For Cu2Au (CdI2 type), which strain along [0001] under uniaxial stress gives a mean nearest-neighbour distance of 2.559 Å, within 0.002 Å? I find out by running EAM calculations in LAMMPS. Runs are available at -3, -2, -1 and 0 % and at no other setting.

At 0 %, the first result is 2.566 Å. With the value too high, I look at what we know: stretching a crystal usually moves its atoms apart. This points me to −2 %, and that run gives 2.544 Å. I fit a straight line to the last two runs and read off about −0.6 %. The run at −1 %, the nearest available setting, gives 2.558 Å. This meets the target of 2.559 Å within the tolerance, and the search stops.